Si3GeSnC3 (P3m1): transverse strain as a function of strain along [11-20] under uniaxial stress

Which strain along [11-20] under uniaxial stress gives Si3GeSnC3 (P3m1) a transverse strain of −0.14 %? The tolerance is 0.03 %. Runs with PBE+D3(BJ) in CP2K settle this. Only the settings -1.6, -0.8, +0.8 and +1.6 % are available for runs.

Run one is at −0.8 %. It gives 0.18 %.

It is known that a crystal that is stretched in one direction usually shrinks across it. The value reached so far is too high. The next run therefore uses +0.8 %. Its result is −0.16 %.

The result matches the target of −0.14 % within the tolerance. The search stops after two runs.